**Finding the share of Se replaced by P that gives LaSe (rock salt) the wanted linear thermal expansion coefficient at 300 K**

We want to find the share of Se replaced by P at which LaSe (rock salt) has a linear thermal expansion coefficient at 300 K of 9.55 ×10⁻⁶/K, give or take 0.09 ×10⁻⁶/K. To find it, we run PBEsol in VASP. We can only run the calculation at a fixed set of settings, namely 0, 25, 50, 75 and 100 %.

Starting at 25 %, the result is 10.04 ×10⁻⁶/K. That's too high, but one run doesn't tell us which way to go, so we try 0 % next. It gives 10.73 ×10⁻⁶/K. A linear estimate from the last two points puts the target near 43 %. So we go to 50 %, the closest available setting, and get 9.61 ×10⁻⁶/K. This result is within the tolerance, which ends the search.

Here are all the runs described above, in the order they were made.

```
share replaced (%)  linear thermal expansion at 300 K (×10⁻⁶/K)
25                                                        10.04
0                                                         10.73
50                                                         9.61
```